Among 10 crystals of three elements, one with a maximum zone-centre phonon frequency without LO shift of 285 cm⁻¹ within 10 cm⁻¹ is sought. Candidates are calculated one after another using PBEsol in the unnamed code.

From earlier calculations, the candidates have the following values of bulk modulus.

```
candidate  structure  bulk modulus (GPa)
VMnB2           Amm2               277.6
Ta6AlNi         Pm-3               202.2
GaRu3Ge2      P6/mmm               184.5
Al5RuW2       P4/mmm               176.4
TiAl2Pt      Heusler               152.7
AlCuMo          Imma               197.0
Cd5HgTe6        P3m1                41.2
ZrRu2Si2      I4/mmm               203.3
Ta3W2N5        P-6m2               378.3
Hf2AlCu       P4/mmm               126.4
```

In earlier work on crystals of three elements, crystals with a higher bulk modulus were mostly found to have a higher maximum zone-centre phonon frequency without LO shift. The search uses this tendency to select candidates. The first candidate is Cd5HgTe6, with a maximum zone-centre phonon frequency without LO shift of 159 cm⁻¹. A result below the target calls for a crystal with a higher bulk modulus. The next candidate, Hf2AlCu (126.4 GPa), gives 291 cm⁻¹. This crystal is therefore the one sought, and the search ends.